The question here is at which biaxial strain in the (001) plane the minimum direct gap of SnPbSeS (Pm) reaches 0.689 eV, within 0.008 eV. Calculations with rev-vdW-DF2 in VASP are used to answer it. Only the settings -3, -2, -1 and 0 % were available for the runs.

At 0 %, the first run yields 0.839 eV.

A value that is too high at an end of the range leaves just one direction to go. So the search moves to −2 %. This run gives 0.757 eV.

According to a linear estimate from the last two runs, the target lies near −3.7 %. The closest available setting, −3 %, gives 0.686 eV.

Here the tolerance is met, and the search stops after three runs in total.

In the table below, the runs described above appear in the order in which they were carried out.

```
strain (%),minimum direct gap (eV)
0,0.839
-2,0.757
-3,0.686
```